Here we look for the pressure at which the change in volume per atom of ZnTe (zinc blende) equals −2.51 %, within 0.10 %, based on PBEsol calculations in Quantum ESPRESSO. Runs are available only at the following settings: 0.5, 1, 1.5 and 2 GPa.

Starting at 0.5 GPa, the calculation gives −0.87 %.

Since the first value, taken at one end of the available settings, was too high, the remaining candidates all lie on a single side. Next comes 1.5 GPa, and it gives −2.57 %. This is close enough to −2.51 %, so no further runs are needed.